We look for the strain along [100] under uniaxial stress at which the minimum direct gap of Ba3ZrTi2O9 (Amm2) equals 2.889 eV, allowing a tolerance of 0.020 eV. The answer comes from calculations with PBE in Quantum ESPRESSO. For this question, results exist at -3, -2, -1 and 0 % only.

The first run, at 0 %, gives 2.669 eV.

Run one used an extreme setting and fell short of the target. With only one direction left to try, -1 % came next and gave 2.771 eV.

Drawing a straight line through the last two points gives about -2.2 % for the target. The nearest setting we can use is -2 %. It gives 2.886 eV.

That result is close enough to the target of 2.889 eV, and no further runs are needed.